**Progress report: searching crystals of space group Pnnm for a given transverse speed of sound**

Among 9 crystals of space group Pnnm, I am looking for one with a transverse speed of sound of 4.30 km/s, within 0.09 km/s. I calculate the transverse speed of sound one candidate at a time with r2SCAN in VASP 6.6.1.

I start from earlier calculations, which give the volume per atom for every candidate:

\begin{tabular}{lr}
\hline
candidate & volume per atom (Å³) \\
\hline
FeTe2 & 21.144 \\
PtSi2 & 15.987 \\
FeP2 & 12.551 \\
InSe & 27.683 \\
CaCl2 & 28.090 \\
PtGe2 & 17.697 \\
InS & 24.866 \\
OsP2 & 14.792 \\
RuBi2 & 24.118 \\
\hline
\end{tabular}

Earlier results for crystals of space group Pnnm show that those with a larger volume per atom mostly have a lower transverse speed of sound, and I used this to guide my choice.

1. First I calculated InS, and the transverse speed of sound is 2.01 km/s.
2. Since the result is too low, I moved to OsP2, whose volume per atom is smaller at 14.792 Å³. The result is 4.27 km/s.

I therefore ended the search here, since this is the crystal I set out to find.